For TiS2 (rutile), we look for the pressure that brings the density to 3.262 g/cm³, allowing a tolerance of 0.009 g/cm³. Each run is an HSE06 calculation in the unnamed code. We are restricted here to a fixed set of settings, namely 0, 2, 4 and 6 GPa.

We begin at 0 GPa, which gives 3.191 g/cm³. The result is too low. Physics helps with the next choice here: pressure raises the density. Following this, we move to 4 GPa, which gives 3.320 g/cm³. Fitting a straight line to the last two points, we expect the target at roughly 2.2 GPa. The closest available choice, 2 GPa, yields 3.258 g/cm³. That lies close enough to the target of 3.262 g/cm³, and the search is complete after three runs.